A crystal with a net spin moment per atom of 1.92 μB, within 0.05 μB, is sought among 12 crystals that contain ruthenium. One candidate at a time is calculated with PBE+U in VASP. The volume per atom of each candidate is known from earlier calculations. The values are listed below.

| candidate | structure | volume per atom (Å³) |
|---|---|---|
| Eu2Mg17Ru4 | I-42m | 22.1 |
| Sr2MnRuO6 | I4/m | 12.4 |
| GdAl10Ru2 | Cmcm | 16.5 |
| EuZn3Ru8 | I4_1/amd | 15.8 |
| Gd2Rh2Ru3B4 | Pbam | 13.0 |
| Ba3NiRuO7 | I4mm | 14.9 |
| Ba2GdRu4Ge16 | I4/mmm | 21.0 |
| Gd4ScRu24 | I-43m | 15.8 |
| Ca3CrRuO6 | C2/c | 12.5 |
| Eu4Sc7Ru4 | Fm-3m | 22.6 |
| Sr3NiRu2O9 | Cmcm | 12.7 |
| Gd3Sc8Ru4 | Fm-3m | 21.6 |

We rely on a trend found in earlier results for crystals that contain ruthenium. A larger volume per atom there mostly comes with a larger net spin moment per atom. This trend informs which candidate to try.

1. Candidate 1 is Eu2Mg17Ru4. Its net spin moment per atom is 0.61 μB.
2. The value lies below the target. The next choice is Eu4Sc7Ru4, with a larger volume per atom of 22.6 Å³. It gives 1.91 μB.

This crystal meets the target within the tolerance. The search is complete.